Which of 13 films with (11-20) faces has an ionisation energy of 6.92 eV, within 0.10 eV? The candidates were calculated one at a time with LDA in VASP to answer this. The calculations start from structures that had already been relaxed with r2SCAN.

The following table gathers the band gap of the candidates, taken from earlier calculations.

| candidate | crystal structure | film | band gap (eV) |
|---|---|---|---|
| Al2O3(11-20) | R3m | 9.0 Å | 3.4 |
| Al2GaAs3(11-20) | P3m1 | 10.1 Å | 0.8 |
| MgZnTe2(11-20) | R3m | 6.6 Å | 1.9 |
| SrZn2N2(11-20) | P-3m1 | 3.6 Å | 0.5 |
| Al2GaIn2P5(11-20) | R3m | 4.0 Å | 2.0 |
| Li2S(11-20) | P6_3/mmc | 3.9 Å | 2.9 |
| BeCdHgSe3(11-20) | P3m1 | 8.1 Å | 1.2 |
| Zn2CdSe3(11-20) | P3m1 | 4.1 Å | 2.1 |
| CdHgTeSe(11-20) | P3m1 | 6.8 Å | 1.2 |
| Na2PtC2(11-20) | P-3m1 | 4.5 Å | 0.8 |
| Hg2TeS(11-20) | R3m | 4.4 Å | 1.2 |
| MgHgTe2(11-20) | R3m | 6.9 Å | 1.2 |
| In2AsP(11-20) | R3m | 8.5 Å | 0.9 |

Among films with (11-20) faces, a larger band gap has mostly gone along with a higher ionisation energy in earlier results, which served as a guide in this search.

1. The first calculation, for Li2S(11-20), gives an ionisation energy of 4.89 eV.
2. Being too low, the result leads to Al2O3(11-20), a candidate with a larger band gap of 3.4 eV. Its calculation gives 6.98 eV.

This is the crystal the search was looking for, so no further candidates were examined.